### A search among crystals of space group R32 that contain molybdenum for a given transverse speed of sound

The study searches 9 crystals of space group R32 that contain molybdenum for one with a transverse speed of sound of 4.8 km/s, within 0.1 km/s. We compute the transverse speed of sound for one candidate after another, using PET-OMat-S in UPET. The known mean atomic mass of all candidates appears in the table below.

<table>
<tr><th>candidate</th><th>mean atomic mass (u)</th></tr>
<tr><td>Nb5Mo3</td><td>94.0</td></tr>
<tr><td>Cr3Mo3Pb2</td><td>107.3</td></tr>
<tr><td>Ru5Mo3</td><td>99.2</td></tr>
<tr><td>Co5Mo3</td><td>72.8</td></tr>
<tr><td>Cr3Mo3Ge2</td><td>73.6</td></tr>
<tr><td>AlMo2N3</td><td>43.5</td></tr>
<tr><td>Al5Mo</td><td>38.5</td></tr>
<tr><td>Ti3Al2Mo3</td><td>60.7</td></tr>
<tr><td>Cr3Mo3Sn2</td><td>85.2</td></tr>
</table>

The search draws on earlier results for crystals of space group R32 that contain molybdenum, in which the transverse speed of sound is mostly lower where the mean atomic mass is higher.

For Ti3Al2Mo3, the first candidate, we obtain a transverse speed of sound of 3.1 km/s. The value falls short, so we move to Al5Mo, with a lower mean atomic mass of 38.5 u. It returns 4.8 km/s. It is the crystal the search is after, so no further candidate is checked.